Determination of the thickness of a film with (010) faces at which Si6GeC (Cm) attains a target mean nearest-neighbour distance

The thickness of a film with (010) faces at which the mean nearest-neighbour distance of Si6GeC (Cm) reaches 2.1203 Å, within 0.0030 Å, was sought by calculations at the PBEsol level with GPAW. For this search, computations are limited to the settings 3.7, 5.5, 7.3 and 9.1 Å.

A first calculation was made at 3.7 Å, yielding 2.0617 Å.
A value below the target was obtained in the first run, which used a setting at one end of the range. The search is therefore continued on the one remaining side, with 5.5 Å. The result is 2.1090 Å.
The target was approached but not reached. The setting was therefore advanced to 9.1 Å, which gave 2.1195 Å.
The target of 2.1203 Å is thus met within the tolerance, and the search is ended after three runs.